### Finding the strain along [001] under uniaxial stress that sets the density of BaSrTi2O6 (Amm2)

At which strain along [001] under uniaxial stress does the density of BaSrTi2O6 (Amm2) reach 5.54 g/cm³, within 0.01 g/cm³? Calculations with PET-MAD-S 1.6 in UPET answer this. The choice of setting is limited to -1.5, -0.75, 0, +0.75 and +1.5 %.

The first run is at 0 %. It gives 5.57 g/cm³. So far the value is too high. Since stretching a crystal usually lowers its density, we move to +0.75 %. The result is 5.54 g/cm³. The result is close enough to 5.54 g/cm³. The search ends after two runs.